The task is to find the biaxial strain in the (0001) plane at which ZrHf2S6 (R-3) has a minimum direct gap of 1.39 eV, to within 0.01 eV. The calculations use LDA in ABINIT 10.8.3. The crystal structures were relaxed with PBE+D3(BJ) before these calculations. Only the settings -1, 0, +1 and +2 % are available for runs.

The search begins at 0 %, with a result of 1.35 eV.

Too low, but a single point does not tell the direction. The second run, at +1 %, gives 1.39 eV. The result lies within the tolerance, and the target of 1.39 eV is met after two runs.